### Worked problem: a target shear modulus among crystals of space group Cm

From 11 crystals of space group Cm, find one with a shear modulus of 44.80 GPa, to within 2.00 GPa. Candidates are calculated singly with PET-MAD-S 1.6 in UPET 0.3.1.

The volume per atom of each candidate is known from earlier calculations:

```
candidate      volume per atom (Å³)
MgZnHg6Se2S6                  25.69
Al2GaIn3As3N3                 18.85
ScAlIn4N6                     14.44
Hf2TiVSi8                     14.79
SiGe8Sn                       23.74
Mg2Hg2TeSe3                   29.56
Li4GeCS6                      19.95
ZnCd3Se4                      27.22
Y3ScGa2N6                     14.96
Al2GaIn2P5                    22.39
Al6Sb3As2P                    25.66
```

To choose the next candidate, use the trend seen earlier for crystals of space group Cm: those with a larger volume per atom mostly have a lower shear modulus.

The search begins with SiGe8Sn, which gives 36.49 GPa. Too low. Next is Li4GeCS6, chosen for its smaller volume per atom of 19.95 Å³, and it gives 11.26 GPa. Against the rule of thumb, Li4GeCS6 moved the value away from the target. The volume per atom alone does not decide, and the search goes on. To bring the value up, ScAlIn4N6 is taken next, since its volume per atom is smaller (14.44 Å³). The result is 61.33 GPa. From the last two results, a linear estimate points to a volume per atom of about 16.26 Å³. Of the remaining crystals, Y3ScGa2N6, at 14.96 Å³, is nearest. It gives 45.19 GPa. This is the crystal that was looked for, so the search ends here.